This section seeks the strain along [0001] under uniaxial stress that brings the volume per atom of Al2GaSbP2 (P3m1) to 23.84 Å³, within 0.02 Å³. The calculations are done with PET-OMat-S in UPET 0.3.1. Within this work, runs are possible at 0, +1, +2 and +3 % and at no other settings.

At 0 %, the first run yields 23.57 Å³.
It is known that stretching a crystal usually gives it more volume. With the present value too low, the next run therefore uses +1 %, which yields 23.71 Å³.
According to a linear estimate from the last two runs, the target lies near +1.9 %. The closest available setting, +2 %, gives 23.85 Å³.
The tolerance is satisfied at this point, which concludes the search.

The complete set of runs, arranged in the order in which they were made, is given in the table that follows.

| strain (%) | volume per atom (Å³) |
|---|---|
| 0 | 23.57 |
| 1 | 23.71 |
| 2 | 23.85 |